The question is at which strain along [001] under uniaxial stress the minimum direct gap of BaZr2PbO6 (Pmm2) reaches 3.510 eV, within 0.005 eV. Calculations with PBE in CP2K are used to answer it. Runs can be carried out at -1.6, -0.8, 0, +0.8 and +1.6 %, and at no other setting.

The search begins at 0 %, which yields 3.551 eV. The target lies below this value. A second run at +1.6 % is needed to see which way the value moves. It returns 3.605 eV. The value moved away from the target. A run on the opposite side, at -0.8 %, gives 3.532 eV. Drawing a straight line through the two latest points places the target near -1.52 %. The run is made at -1.6 %, the nearest available setting, and gives 3.513 eV. With this value the target is reached within the tolerance. The search is complete.